## Target change in volume per atom among gold-doped crystals

Which of 10 gold-doped crystals has a change in volume per atom of 0.53 %, within 0.10 %? The change in volume per atom is calculated with MACE-MPA-0 in MACE 0.3.16, one candidate at a time. The table lists the distance to the site's neighbours of each candidate, as obtained in earlier calculations.

| candidate | crystal structure | defect | mean distance to neighbours (Å) |
|---|---|---|---|
| IrMo3 | Pm-3n | Au-doped, cell of 32 atoms | 2.8035 |
| HgPt3 | Cu3Au type | Au-doped, cell of 32 atoms | 2.8492 |
| MgCu | CsCl type | Au-doped, cell of 32 atoms | 2.7241 |
| Hf3N4 | I-43d | Au-doped, cell of 28 atoms | 2.4370 |
| Fe7Co | Im-3m | Au-doped, cell of 32 atoms | 2.5945 |
| Al5Cu | P-3m1 | Au-doped, cell of 24 atoms | 2.7707 |
| Ge3N4 | P6_3/m | Au-doped, cell of 42 atoms | 2.0388 |
| AlPt3 | Cu3Au type | Au-doped, cell of 32 atoms | 2.8049 |
| CuPt | R-3m | Au-doped, cell of 32 atoms | 2.7320 |
| ZnCuAgSnTe4 | I-4 | Au-doped, cell of 40 atoms | 2.7472 |

For gold-doped crystals, earlier results link a larger distance to the site's neighbours mostly to a smaller change in volume per atom. The search uses this to choose candidates. Starting with Au-doped HgPt3 gives −0.58 %. Since the value is too low, the search moves to a smaller distance to the site's neighbours: Au-doped Fe7Co (2.5945 Å), giving 1.77 %. By a straight line through the last two results, the target lies at a distance to the site's neighbours of about 2.7289 Å. Au-doped CuPt (2.7320 Å) is nearest and yields 0.58 %. This crystal meets the target 0.53 % within the tolerance and ends the search after three runs.